**Finding the biaxial strain in the (001) plane that gives TiPtSn (half-Heusler) its target strain normal to the plane**

Goal: find the biaxial strain in the (001) plane at which the strain normal to the plane of TiPtSn (half-Heusler) reaches 1.522 %, within 0.300 %. We run PBE calculations in GPAW. The only settings we can calculate are -3, -1.5, +1.5 and +3 %.

First run at -3 %: 3.531 %.

We know that a crystal that is stretched in a plane usually gets thinner across it. With the value too high, the next setting is -1.5 %, and it returns 1.698 %. This is within the tolerance, so the search stops here.